The question is which of 9 films that contain cadmium has a band gap of 1.75 eV, within 0.07 eV. The band gap is calculated with PBE in VASP, one candidate at a time. The following table collects the mean nearest-neighbour distance of each candidate from earlier calculations.

```
candidate,crystal structure,film,mean nearest-neighbour distance (Å)
CdTe(10-10),wurtzite,16.2 Å,2.828
BaCd2BiSb(11-20),P3m1,4.9 Å,3.016
ZnCdSeS(11-20),R3m,6.1 Å,2.412
ZnCdHgTe3(010),Imm2,9.2 Å,2.734
CdPbBi2(001),–,"13 Å, Cd at the surface",3.121
Zn3Cd2Te3Se2(11-20),R3m,6.6 Å,2.577
La2CdCu2(100),Cmmm,8.7 Å,2.791
Ba3Cd2Sb4(010),C2/m,7.4 Å,3.031
Y2ZrCdO6(001),P2_1/c,11.5 Å,2.119
```

Among films that contain cadmium, a larger mean nearest-neighbour distance mostly goes with a smaller band gap, according to earlier results. The search uses this trend to pick the next candidate. The search opens with La2CdCu2(100), at 0.00 eV. A value that is too low calls for a smaller mean nearest-neighbour distance, so Y2ZrCdO6(001), whose mean nearest-neighbour distance is 2.119 Å, is calculated next, giving 2.05 eV. A value that is too high calls for a larger mean nearest-neighbour distance, so ZnCdSeS(11-20), whose mean nearest-neighbour distance is 2.412 Å, is calculated next, giving 1.78 eV. The search therefore ends here, with this crystal as the one sought.